To find, among 12 films with (100) faces that contain arsenic, the one with an electron affinity of 3.45 eV, within 0.04 eV, I calculated the candidates one by one using HSE06@PBE in GPAW. The crystal structures themselves had been relaxed beforehand with r2SCAN.

For each candidate, the band gap is known from earlier calculations. Here they are:

| candidate | crystal structure | film | band gap (eV) |
|---|---|---|---|
| AlInAs2(100) | Pmn2_1 | 4.2 Å | 2.35 |
| Al2GaSb2As(100) | Imm2 | 10.7 Å | 1.30 |
| Ga5As2P3(100) | C2 | 4.4 Å | 0.47 |
| GaAlAs2(100) | Pmn2_1 | 6.0 Å | 0.94 |
| AlInAsP(100) | Pmn2_1 | 6.1 Å | 1.29 |
| Al2GaAs3(100) | Imm2 | 12.1 Å | 1.70 |
| Al3As2P(100) | I-4m2 | 10.0 Å | 1.54 |
| Ga6Sb2AsP3(100) | C2 | 12.3 Å | 1.43 |
| AlGa2Sb2As(100) | Imm2 | 8.6 Å | 1.08 |
| Ga2InAs2P(100) | Imm2 | 8.1 Å | 1.82 |
| AlGa2As3(100) | Imm2 | 4.0 Å | 2.45 |
| AlGa2SbAs2(100) | I-4m2 | 8.2 Å | 1.38 |

Since earlier results for films with (100) faces that contain arsenic show that a larger band gap mostly comes with a smaller electron affinity, I let this guide the choice.

For Al3As2P(100), the first one I calculated, the result was 4.29 eV.

To bring the value down, the next candidate needed a larger band gap, so I took AlGa2As3(100) (2.45 eV), which gave 3.35 eV.

On a straight line through the previous two points the target falls at a band gap of about 2.35 eV. Taking the nearest candidate left, AlInAs2(100) (2.35 eV), gave 3.47 eV.

This time the result was 3.47 eV for AlInAs2(100), close enough to 3.45 eV, and three runs had been enough.